Here the question is which of 13 crystals that contain arsenic reaches a band gap of 2.604 eV within 0.080 eV, answered by calculating one candidate at a time with HSE06@PBE in GPAW. Structural relaxation had been carried out separately with rev-vdW-DF2, prior to the calculations reported here. Each candidate's mean atomic mass, known before the search, is shown below.

| candidate | mean atomic mass (u) |
|---|---|
| BAs (P3m1) | 43 |
| B2AsN (Pmm2) | 28 |
| Sn4AsClF4 (Cm) | 66 |
| Ge2BiAsTe5 (P3m1) | 119 |
| GaB5As3N3 (P-6m2) | 33 |
| AlB3As4 (Pmm2) | 45 |
| MoSiAs2O8 (Pm) | 33 |
| B8AsN7 (Fmm2) | 16 |
| BAs (zinc blende) | 43 |
| Ge2SbAsTe5 (P3m1) | 109 |
| Sn2AsBr (Pmn2_1) | 98 |
| AlBAs2 (Pmm2) | 47 |
| AlB3As2N2 (Pmm2) | 30 |

For crystals that contain arsenic, earlier results indicate that the band gap is mostly smaller where the mean atomic mass is higher. This relation was used to choose candidates.

First in line is Ge2SbAsTe5, yielding 0.394 eV.

Since the value is below the target, the next choice is B8AsN7, whose mean atomic mass is lower at 16 u. The result is 2.560 eV.

Hence this crystal is the one being looked for, and no further candidates need to be examined.